Which of 15 crystals that contain boron has an elastic constant C44 of 179 GPa, within 6 GPa, is settled here by calculating the candidates one after another with PET-OMat-S in UPET 0.3.1. From earlier calculations, the formation energy is available for every candidate. These values appear in the table that follows.

```
candidate     structure  formation energy (eV/atom)
B4SbAs2P          P-42m                      0.0686
AlBAs2             P3m1                      0.0024
GaBAsN              R3m                     -0.2700
VMoB4             P-6m2                     -0.5216
Li3Ti2Ir3B          R3m                     -0.3720
YB2              P6/mmm                     -0.5748
Al2InB5N8         I-4m2                     -0.6307
TaNb2B2          P4/mbm                     -0.6461
GaBP2              P3m1                     -0.1387
HfTiB2           P4/mmm                     -0.3391
AlGa4B3As4N4       P3m1                     -0.2009
CoRuB2            I-4m2                     -0.2400
In2BSb2As         I-4m2                      0.1818
Ti2CrB2          P4/mbm                     -0.6602
Ir5B4          P6_3/mmc                     -0.1703
```

Within crystals that contain boron, earlier results show that the elastic constant C44 is mostly lower where the formation energy is higher. This tendency guides the selection.

The first candidate is GaBAsN, with an elastic constant C44 of 65 GPa. To bring the value up, the next candidate is Ti2CrB2, whose formation energy is lower at -0.6602 eV/atom. The result is 183 GPa. This crystal is therefore the one that was sought.